The aim is to find the biaxial strain in the (001) plane at which the volume per atom of Sc4AlN5 (Immm) reaches 11.44 Å³ within 0.04 Å³. Each run uses MACE-MPA-0 in MACE 0.3.16. Only the settings 0, +1.5, +3 and +4.5 % are available for calculation.

At +4.5 %, the first run yields 11.76 Å³.
The last result was too high. The relevant physical fact is that stretching a crystal usually gives it more volume. Accordingly, +3 % was chosen next. This run gave 11.47 Å³.
The target is met within the tolerance. The search ends with this run.